For Ga6SbAs3P2 (Cm), the formation energy depends on the share of Ga replaced by Al. The aim is to find the setting that gives −0.5242 eV/atom within a tolerance of 0.0090 eV/atom, and r2SCAN calculations in VASP are used for this. It is assumed that runs are possible at 0, 33.3, 50, 83.3 and 100 % and at no other settings.

The search is begun at 0 %, where −0.3944 eV/atom is found. At the first setting, which lies at one end of those available, the value is too high. It follows that the next candidate is 33.3 %. This run gives −0.4469 eV/atom. If the last two points are joined by a straight line, the target is met at roughly 82 %. At 83.3 %, the nearest setting that can be used, the result is −0.5271 eV/atom. This is within the tolerance, and the search is ended.

All runs described above are listed below in the order in which they were carried out.

```
share replaced (%)  formation energy (eV/atom)
0                                      −0.3944
33.3                                   −0.4469
83.3                                   −0.5271
```